At which pressure does the density of GeSb2Te2S2 (R3m) come to 6.378 g/cm³, within 0.030 g/cm³? To answer this, rev-vdW-DF2 calculations are run in VASP at several settings. Calculations are possible at 0, 2, 4 and 6 GPa. Settings in between these values are not covered.

The search starts at 0 GPa, where the result is 5.740 g/cm³. The next setting follows from the fact that pressure raises the density. Since the value so far is too low, the run is made at 4 GPa, and the result is 6.209 g/cm³.

From the last two runs, a linear estimate puts the target at about 5.4 GPa. The run is made at 6 GPa, the nearest available setting, and gives 6.395 g/cm³. With this result inside the tolerance, the workflow stops, having used three runs in total.